# Step by step: matching a target density among crystals that contain oxygen

The task is to pick, from 13 crystals that contain oxygen, a crystal whose density is 8.8 g/cm³, give or take 0.2 g/cm³. Each candidate is calculated in turn with PBE+D3, using CP2K. The table below lists the mean atomic mass of each candidate, which is already known:

```
candidate           structure  mean atomic mass (u)
CaZnSn2O4                I4mm                    51
LaAlO3       cubic perovskite                    43
BaSn2PbO6               I-42m                    68
K2InTlSe2O2              Pmm2                    73
In2O3                     R-3                    56
LiGaInCuO4               P3m1                    40
AgBiO2                 Pmc2_1                    87
AlGa3O6                    R3                    33
AuHg3O2                  Pmma                   138
SnO2                   rutile                    50
AlCuO2                   R-3m                    31
Lu3GaO6                    R3                    69
Ba2In2O5                 Ima2                    65
```

Earlier results for crystals that contain oxygen show that those with a higher mean atomic mass mostly have a higher density as well. We can use this to guide our choice among the candidates.

We start with LiGaInCuO4, whose density comes out as 5.3 g/cm³.

Since the value is too low, a crystal with a higher mean atomic mass is chosen next. This is AgBiO2, with 87 u, and it gives 8.9 g/cm³.

This matches the target of 8.8 g/cm³, so this crystal is the one we were looking for. The search took two runs.